**Searching crystals that contain barium for a target formation energy**

The task is to find, among 9 crystals that contain barium, a crystal whose formation energy lies within 0.0900 eV/atom of -1.2146 eV/atom. Candidates are calculated one after the other with MACE-MPA-0 in MACE.

Earlier calculations provide the volume per atom for every candidate, as listed in the table.

```
candidate,volume per atom (Å³)
BaAu2O2 (I4_1/amd),19.32
Ba2Sr2Zr2SnPbO12 (P-4m2),15.15
BaHfS3 (I4/mcm),24.69
Ba3HfSnO7 (I4mm),16.11
BaCaHf2O6 (P4mm),14.53
Ba2SrTi3O9 (P-3m1),12.83
Ba4TiSn3O12 (Im-3m),14.23
BaCaHf2O6 (I-42m),14.00
BaZrTe3 (P6_3/mmc),34.35
```

Among crystals that contain barium, a larger volume per atom has mostly gone with a higher formation energy in earlier results, and the search uses this as a guide. Starting with Ba4TiSn3O12, the calculation gives -2.5473 eV/atom. The result is too low. Turning to a larger volume per atom, the next candidate is BaHfS3 (24.69 Å³), which gives -1.8383 eV/atom. A straight line through the last two results puts the target at a volume per atom of about 33.89 Å³. Of the candidates left, BaZrTe3 comes nearest (34.35 Å³), and it gives -1.2075 eV/atom. The crystal therefore meets the condition, and no further candidates need to be checked.